Calculations with r2SCAN in the unnamed plane-wave code were used to find the share of Se replaced by S at which TlSe (I4/mcm) has a density of 7.821 g/cm³, within 0.030 g/cm³. Runs can only be carried out at the following settings: 0, 25, 50, 75 and 100 %.

At 75 %, the first run gave 7.504 g/cm³. Too low a value was obtained, and one run does not show which way to go. A second run at 25 % gave 7.838 g/cm³. This agrees with the target of 7.821 g/cm³ within the tolerance. In total, two runs were made. Exactly 7.821 g/cm³ would be obtained at about 27.5 %, as estimated by interpolation between the runs.